**Searching crystals of space group P-3m1 for a target maximum zone-centre phonon frequency without LO shift**

The aim was to find, among 15 crystals of space group P-3m1, a crystal with a maximum zone-centre phonon frequency without LO shift of 499 cm⁻¹ within 20 cm⁻¹. Calculations used MACE-MPA-0 in MACE, one candidate after another. The table gives the mean atomic mass, known beforehand for all candidates.

```
candidate   mean atomic mass (u)
HfTi2N3                    52.71
GeSn2S3                    67.70
Na2ScInO4                  33.72
TiNb2Ru3                   89.48
Ba3Zr2TiO9                 52.42
Ni3AuSn2                  101.74
CoPt2Si6                   68.62
Ta4CN3                     97.23
NaLiSn4O6                  50.06
Hf2TaC2N                   95.99
TiAl3Co2                   41.11
CuIr                      127.88
CoAuSn2                   123.33
Sr3TiNb2O9                 42.70
In2AuSb3                  131.98
```

For crystals of space group P-3m1, earlier results show that the maximum zone-centre phonon frequency without LO shift is mostly lower where the mean atomic mass is higher. The search made use of this.

1. We began with Sr3TiNb2O9, which gives 663 cm⁻¹.
2. To lower the result, we chose CoPt2Si6, whose mean atomic mass is higher (68.62 u). This gives 355 cm⁻¹.
3. A linear estimate places the target near a mean atomic mass of 56.50 u. The closest remaining candidate is HfTi2N3, with 52.71 u, which gives 510 cm⁻¹.

The result lies within the tolerance. This crystal is the one sought for a target of 499 cm⁻¹, found after three runs.